At what pressure does Ag2Se (Pn-3m) reach a mean nearest-neighbour distance of 2.3880 Å, to within 0.0020 Å? I run PBEsol+D3(BJ) calculations in Quantum ESPRESSO 7.5 to answer that. I can run the calculations at 0, 0.5, 1 and 1.5 GPa and at no other settings.

Starting at 0 GPa, I get a value of 2.3922 Å.

At this point the result is too high, and pressure usually brings the atoms closer together. That points to 0.5 GPa, and the run there gives 2.3844 Å.

Although 2.3880 Å falls between the results for the neighbouring settings 0 GPa and 0.5 GPa, neither of them comes within the tolerance, so the search ends without a match. Of the two, 0.5 GPa comes closest with 2.3844 Å, and interpolating linearly between them puts the target near 0.27 GPa.